We want to find the biaxial strain in the (10-10) plane at which LuAl2GaO6 (R3) has a density of 6.363 g/cm³, give or take 0.010 g/cm³. To find it, we run CHGNet 0.3.0 calculations in the chgnet package. The available settings are limited to -1.2, 0, +1.2 and +2.4 %.

We start at 0 % and get 6.450 g/cm³.

Our current value is too high, and stretching a crystal usually lowers its density. The search therefore moves to +1.2 %, which gives 6.359 g/cm³.

The result is close enough to the target, so we are done after two runs.

An interpolation between the runs puts exactly 6.363 g/cm³ at about +1.15 %.